Among 10 sheets that contain silicon, we look for a band gap of 0.829 eV within 0.080 eV, computing each candidate with r2SCAN+D3(BJ) in VASP.

The table below lists the mean nearest-neighbour distance of each candidate from earlier calculations.

| candidate | form | mean nearest-neighbour distance (Å) |
|---|---|---|
| InSiTe3 | 3 layers | 2.57 |
| SiSeS | 3 layers | 2.37 |
| CrSiTe3 | single layer | 2.52 |
| SiS2 | 4 layers | 2.14 |
| SiP | 2 layers | 2.26 |
| Zn3SiSe | 3 layers | 2.43 |
| Si3GeC2O4 | single layer | 1.72 |
| ZrSiTe | single layer | 2.78 |
| ScSiTe3 | single layer | 2.56 |
| SiP2 | 2 layers | 2.24 |

Among sheets that contain silicon, a larger mean nearest-neighbour distance has mostly gone together with a smaller band gap in earlier results, and the search makes use of this. For SiP, the first candidate, we obtain a band gap of 1.775 eV. This is too high, so we take a crystal with a larger mean nearest-neighbour distance next: InSiTe3, whose mean nearest-neighbour distance is 2.57 Å. It gives 0.809 eV. The value meets the target of 0.829 eV within the tolerance, so this crystal is the one we want.